The search covers 8 crystals of three elements. Target: an effective electron mass of 1.461 mₑ, tolerance 0.050 mₑ. Each candidate is calculated separately with RPBE in Quantum ESPRESSO. The crystal structures were relaxed beforehand with a different method, PBE.

For each candidate, band gap is already available from earlier calculations:

```
candidate          band gap (eV)
Al3InAs4 (P-43m)           1.208
ScInN2 (R-3m)              1.925
Al2AsP (R3m)               1.498
Mg2Hf3O8 (P6_3mc)          4.673
Al4As3P (P-43m)            1.469
AlIn3O6 (R3)               1.702
SnSiO4 (F-43m)             2.889
Li2ZrO3 (C2/c)             4.000
```

Earlier results for crystals of three elements show that a larger band gap mostly goes with a larger effective electron mass. This guides the choice among crystals of three elements. First run: Al3InAs4, giving 0.090 mₑ. The result is below the target, so the next candidate has a larger band gap: Mg2Hf3O8, at 4.673 eV. It gives 1.569 mₑ. The last value is too high. Moving to a smaller band gap, the next candidate is Li2ZrO3, with 4.000 eV. It gives 0.795 mₑ. The band gap window set by the results and the search rule, 4.000 eV to 4.673 eV, contains no untried candidate, so the search ends without a match. The closest result was for Mg2Hf3O8, which gave 1.569 mₑ.